We seek the biaxial strain in the (001) plane at which Nb3Mo3C4 (P4mm) attains an in-plane stress of 8.27 GPa, within 0.90 GPa, using r2SCAN calculations in VASP. Calculations are, however, available only at -1.6, -0.8, +0.8 and +1.6 %, so the answer must be drawn from these settings alone.

The first run, at -0.8 %, gives -4.79 GPa. It is known that more stretching needs more tensile stress. As the result obtained so far is too low, the search moves accordingly to +1.6 %, where the value is 8.47 GPa. With the target met to within the tolerance, nothing further is required.